Finding the biaxial strain in the (0001) plane that gives In4SeSO4 (P-6m2) a chosen mean nearest-neighbour distance

The target is a mean nearest-neighbour distance of 2.3349 Å for In4SeSO4 (P-6m2), within 0.0010 Å, and the variable to adjust is the biaxial strain in the (0001) plane. Each run was a calculation with r2SCAN in VASP. Because the available runs cover just -1, -0.5, 0, +0.5 and +1 %, the question can only be answered to the resolution of these settings.

Starting at 0 % gives a value of 2.3193 Å. It is known that stretching a crystal usually moves its atoms apart. As the result up to this point was too low, this pointed towards +1 %, which gave 2.3345 Å. As this falls within the tolerance, no further runs were needed.